For GaSe (single layer), the strain along a shortest lattice vector under uniaxial stress is sought at which the minimum direct gap equals 1.974 eV to within 0.008 eV. The runs were made in GPAW 26.7.0 with PBE. Calculations can be carried out only at the following settings: -1, -0.5, 0, +0.5 and +1 %.

A first run was made at +1 %, giving 1.845 eV. As the value from the first run, made at the edge of the available settings, was too low, only settings on one side are left to be considered. The run with 0 % gives 1.927 eV.

Drawing a straight line through the last two results gives about −0.57 % for the target. At −0.5 %, the nearest setting available, 1.969 eV was found. The target is met at −0.5 %, with 1.969 eV. In total, three runs were made.